Using PBEsol in VASP 6.6.1, the pressure was adjusted from run to run to bring the isotopically pure lattice thermal conductivity at 300 K of La2O3 (P-3m1) to 11.22 W/(m K), within 0.40 W/(m K). The available settings are limited to 0, 2.5, 5, 7.5 and 10 GPa.

A first calculation at 0 GPa returns 4.10 W/(m K). An undershoot at the very first run, which used the outermost setting, leaves a single direction open. Moving one step in that direction, to 2.5 GPa, gives 5.70 W/(m K). On a straight-line estimate the target falls at about 11.1 GPa, so the next run is at the nearest setting, 10 GPa. It gives 11.49 W/(m K). The result falls within the tolerance, which completes the search.